At which biaxial strain in the (001) plane the c-axis Drude plasma energy of Au (fcc) comes to 8.809 eV, within 0.006 eV, is settled here by calculations with PW91 in VASP 6.6.1. Only the settings -2, -1, +1 and +2 % were available for the runs.

The first run, at +2 %, gives 8.685 eV. Because the opening run already used the outermost setting and came out too low, the search could move in one direction only. The next run used -1 %, with the result 8.747 eV. Moving on in the same direction, the next run is at -2 % and gives 8.809 eV. This is within the tolerance, so the search ends here.

All of the runs described so far are summarised below, in the sequence in which they were performed.

```
strain (%)  c-axis Drude plasma energy (eV)
2                                     8.685
-1                                    8.747
-2                                    8.809
```